We want a crystal with a formation energy of -0.827 eV/atom, within 0.100 eV/atom, from a list of 12 crystals of space group R3c. Method: PBE, program: GPAW 26.7.0, one candidate per run. The table below gives the volume per atom of each candidate, taken from earlier calculations.

```
candidate,volume per atom (Å³)
LiTaO3,10.909
YTiO3,12.189
ScGaO3,11.053
ZnSiTe3,26.857
LiNbO3,10.899
ZnSnO3,11.644
ZrMnO3,12.282
RuBiO3,12.318
KGaBr3,31.607
Ag3BiSe3,25.720
MgHfO3,11.700
LiBiO3,12.118
```

Among crystals of space group R3c, a larger volume per atom mostly goes with a higher formation energy in earlier results. We use that to guide the choice.

We started with Ag3BiSe3. Its formation energy comes out at -0.157 eV/atom.

The last result is above the target, so the search moves to a smaller volume per atom. RuBiO3, with 12.318 Å³, gives -0.895 eV/atom.

This one fits -0.827 eV/atom within the tolerance, so the search ends here after two runs.